## The biaxial strain in the (010) plane at which Si4SnC (Cm) attains a specified mean nearest-neighbour distance

This brief records a search for the biaxial strain in the (010) plane that brings the mean nearest-neighbour distance of Si4SnC (Cm) to 2.1351 Å, to within 0.0010 Å, using PBE as implemented in VASP. The admissible settings are limited to -2.25, -1.5, -0.75 and 0 %.

Starting at 0 %, the value obtained is 2.1437 Å. At this stage the result is too high. It is known that stretching a crystal usually moves its atoms apart. The search therefore moves to -0.75 %, where the value is 2.1356 Å. With this result inside the tolerance, the search stops.